Protocol: the biaxial strain in the (100) plane needed for a target strain normal to the plane of Ba3Ti2SnO9 (P4/mmm)

Using LAMMPS with rigid-ion Morse, I determine at which biaxial strain in the (100) plane the strain normal to the plane of Ba3Ti2SnO9 (P4/mmm) is -0.523 %, to within 0.100 %. The protocol allows runs at -1, -0.5, +0.5 and +1 % and at no other settings.

I start at -0.5 %. The result is 0.496 %.

The result so far is too high. Since a crystal that is stretched in a plane usually gets thinner across it, I move to +0.5 %, which gives -0.481 %. The run at +0.5 %, with -0.481 %, meets the target of -0.523 %. The search is finished after two runs.